Among 14 crystals that contain hafnium, we look for a band gap of 3.02 eV within 0.20 eV, calculating one candidate after another with PBE in Quantum ESPRESSO 7.5. The crystal structures had been relaxed with LDA before these calculations.

The mean atomic masses of the candidates, known in advance, are:

| candidate | structure | mean atomic mass (u) |
|---|---|---|
| HfTiSi2 | P2_1/m | 70.63 |
| MgHfBi2O6 | R3 | 71.67 |
| MgHfBi2 | R-3m | 155.19 |
| HfTiO4 | Pmc2_1 | 48.39 |
| HfTiPb2O6 | P4/mmm | 73.68 |
| Hf2CN | P4/mmm | 95.75 |
| HfSi4GeN8 | R3m | 33.97 |
| HfCrW2N2 | P4mm | 104.36 |
| HfNb2Pb3O9 | Cmmm | 75.33 |
| HfSiO4 | I-4m2 | 45.10 |
| HfO2 | P4_2/nmc | 70.16 |
| HfTi2Pb3O9 | Cmmm | 69.32 |
| Hf2AgIrSn2 | R3m | 149.08 |
| BaSrHf2O6 | R3m | 67.79 |

For crystals that contain hafnium, earlier results link a higher mean atomic mass to a smaller band gap in most cases. Candidates are picked with this in mind. First, HfCrW2N2: the result is 0.00 eV. This is too low, so the next candidate has a lower mean atomic mass: HfSiO4, with 45.10 u. It gives 4.25 eV. A straight line through the last two results puts the target at a mean atomic mass of about 62.25 u. Of the remaining candidates, BaSrHf2O6 comes nearest (67.79 u), and it gives 3.83 eV. To bring the value down, the next candidate has a higher mean atomic mass. This is HfTiPb2O6 at 73.68 u, giving 1.66 eV. Too low. The next choice is HfO2, whose mean atomic mass of 70.16 u is lower, and its result is 4.81 eV. Since the value is above the target, we turn to MgHfBi2O6, with a higher mean atomic mass of 71.67 u. It returns 3.12 eV. The result is close enough to 3.02 eV, and this crystal completes the search.